## Target longitudinal speed of sound among crystals that contain lead

The aim is to find which of 11 crystals that contain lead has a longitudinal speed of sound of 5.68 km/s, within 0.07 km/s. The longitudinal speed of sound is calculated with r2SCAN in VASP, one candidate at a time. The candidates, with their known mean atomic mass:

```
candidate                  mean atomic mass (u)
Ir3Pb2Se2 (R-3m)                         164.14
MgSnPbSe3 (P3m1)                          97.85
MgSnPbS3 (P3m1)                           74.40
RhPb (P6/mmm)                            155.06
Ga2CdPbAs4 (I-42m)                        94.84
MgSnPbTe3 (P3m1)                         122.17
Si5Pb (P3m1)                              57.94
Sr3PbO (Pm-3m)                            97.21
SrPb2 (CdI2 type)                        167.34
FeCo2Pb (Heusler)                         95.23
BaPbO3 (cubic perovskite)                 78.51
```

The choice is guided by earlier results for crystals that contain lead: where the mean atomic mass is higher, the longitudinal speed of sound is mostly lower.

We start with Ga2CdPbAs4, which gives 4.08 km/s.

The result is too low. Next is Si5Pb, whose mean atomic mass is lower (57.94 u), giving 5.71 km/s.

The result meets the target of 5.68 km/s within tolerance, and the search ends with this crystal after two runs.